The question is which of 10 films that contain cadmium has an ionisation energy of 5.565 eV, within 0.040 eV. The ionisation energy is calculated with PBEsol in Quantum ESPRESSO 7.5, one candidate at a time. Earlier calculations give the band gap of every candidate, listed below.

| candidate | crystal structure | film | band gap (eV) |
|---|---|---|---|
| ZnCd3Se2S2(010) | Cm | 8.3 Å | 1.8 |
| BeCdSeS(11-20) | R3m | 3.9 Å | 2.8 |
| MgZn3CdSe5(100) | Imm2 | 6.1 Å | 1.7 |
| Cd2PI(11-20) | R3m | 4.3 Å | 2.2 |
| ZnCdSeS(11-20) | R3m | 6.1 Å | 1.8 |
| CdHgS2(10-10) | P6_3mc | 3.6 Å | 1.2 |
| Cd2Hg2Te3Se(11-20) | P3m1 | 4.5 Å | 1.8 |
| Cd5Te4S(11-20) | R3m | 4.5 Å | 2.0 |
| MnCd2S3(010) | Imm2 | 6.0 Å | 0.8 |
| Mg2Cd3O5(001) | – | 12 Å, Mg at the surface | 0.5 |

To pick the next candidate, it helps that earlier results for films that contain cadmium show the ionisation energy mostly rising with the band gap: a larger band gap tends to mean a higher ionisation energy.

For Mg2Cd3O5(001), the first candidate, the calculation gives 4.940 eV.

That is too low, so a crystal with a larger band gap comes next: MgZn3CdSe5(100), whose band gap is 1.7 eV. It gives 5.588 eV.

With that, the search is over, since this crystal meets the target within tolerance.